Target: a volume per atom of 14.95 Å³ for TiSi (Pnma), within 0.03 Å³. Setting varied: biaxial strain in the (001) plane. Method: r2SCAN in VASP. The data set covers 0, +0.75, +1.5 and +2.25 % and no other settings.

The search begins at 0 %, with a result of 14.76 Å³. The last value was too low. It is known that stretching a crystal usually gives it more volume. The next run therefore uses +0.75 %, and the result is 14.93 Å³. This matches the target of 14.95 Å³ within the tolerance. The search stops after two runs.